The target is a mean nearest-neighbour distance of 2.080 Å for SnO2 (rutile), within 0.001 Å. We calculate with r2SCAN in VASP to locate the biaxial strain in the (110) plane that gives it. Runs are available at 0, +1.2, +2.4 and +3.6 % and at no other setting.

The first run, at 0 %, gives 2.062 Å.

With the value too low, the study turns to the side that the physics favours, because stretching a crystal usually moves its atoms apart. It runs +2.4 % and obtains 2.080 Å. The value is close enough to the target, so the search concludes after two runs.